At what pressure does the density of V4GeS8 (Imm2) come to 4.18 g/cm³, to within 0.01 g/cm³? I looked for it with PBEsol, run in the unnamed code. The settings available to me are 0, 0.3, 0.7, 1.5 and 3 GPa, and nothing in between.

I started at 0 GPa. That gives 4.11 g/cm³. The current value is too low. The relevant fact here is that pressure raises the density. Following it, the next setting is 0.3 GPa. That run gives 4.12 g/cm³. A linear estimate through the last two runs points to about 2.10 GPa. 1.5 GPa is the nearest setting available, and it gives 4.18 g/cm³. This one is within the tolerance. The search is finished.